**Target maximum zone-centre phonon frequency without LO shift within a group of crystals of space group P2/m**

Question: which of 10 crystals of space group P2/m has a maximum zone-centre phonon frequency without LO shift of 331.09 cm⁻¹, within 4.00 cm⁻¹? The maximum zone-centre phonon frequency without LO shift is calculated with PBE+D3(BJ) in the unnamed plane-wave code, one candidate at a time.

Earlier calculations give the volume per atom of each candidate:

| candidate | volume per atom (Å³) |
|---|---|
| TaSbBr8 | 31.40 |
| TaSnSe4 | 24.20 |
| In4Se3S3 | 24.13 |
| TiSnSe4 | 23.39 |
| HfSnS4 | 22.31 |
| ZrHfS4 | 21.73 |
| TiSnS4 | 20.48 |
| Bi4Te3S3 | 29.64 |
| TiSnTe4 | 28.67 |
| TaAsBr8 | 29.75 |

For crystals of space group P2/m, earlier results indicate that the maximum zone-centre phonon frequency without LO shift is mostly lower where the volume per atom is larger. The search uses this to decide which candidate to try.

Run 1 is In4Se3S3. Its maximum zone-centre phonon frequency without LO shift comes out as 273.82 cm⁻¹. That is too low. So the next candidate has a smaller volume per atom: TiSnS4, with 20.48 Å³. It gives 351.64 cm⁻¹. A linear estimate from the last two results gives a volume per atom of about 21.44 Å³. The nearest candidate left is ZrHfS4 (21.73 Å³). Result: 326.59 cm⁻¹. Status: no match. Expected volume per atom range: 20.48 Å³ to 21.73 Å³, from the results so far and the search rule. Untried candidates in this range: none. Closest result: ZrHfS4, with 326.59 cm⁻¹.